**Target band gap: candidates from crystals of space group R-3 that contain oxygen**

We are looking for a crystal with a band gap of 4.21 eV, give or take 0.10 eV, among 12 crystals of space group R-3 that contain oxygen. Each candidate is calculated in turn with HSE06@PBE, using GPAW 26.7.0. These runs used structures relaxed previously with PBE. Each candidate's mean atomic mass is already on hand and is given in the table below.

```
candidate,mean atomic mass (u)
Li2WGeO6,36.63
La2SnPbO6,69.97
CaSnB2O6,27.64
Li16Ta2N8O,22.26
Tl6WO6,115.85
Y6MoO12,43.23
TaAg2SbO6,61.44
Tl6TeO6,111.53
ZrCdB2O6,32.12
Li16Nb2N8O,15.74
KSbN2O8,26.41
Na2MgSi2O6,20.22
```

Earlier results for crystals of space group R-3 that contain oxygen show that those with a higher mean atomic mass mostly have a smaller band gap, which guides the choice here.

1. First up is Li16Nb2N8O, which gives 4.58 eV.
2. Above target, hence a candidate with a higher mean atomic mass: CaSnB2O6, with 27.64 u, giving 5.54 eV.
3. The result for CaSnB2O6 moved away from the target, against the rule of thumb, so mean atomic mass is not all that counts. The search goes on. As the result is above the target, the next candidate should have a higher mean atomic mass. La2SnPbO6, at 69.97 u, comes out at 3.75 eV.
4. By a linear estimate the target sits at a mean atomic mass of about 59.09 u, so the next candidate is TaAg2SbO6, with 61.44 u, the nearest of those left. Result: 3.38 eV.
5. With TaAg2SbO6 the value moved away from the target rather than towards it, which shows that mean atomic mass is not the whole story. The search continues. As the result is below the target, the next candidate should have a lower mean atomic mass. ZrCdB2O6, at 32.12 u, comes out at 5.50 eV.
6. Linear estimate from the last two results: a mean atomic mass of about 49.96 u. The closest remaining candidate is Y6MoO12, at 43.23 u, which gives 4.16 eV.

This crystal meets the target of 4.21 eV, so no further candidates need checking.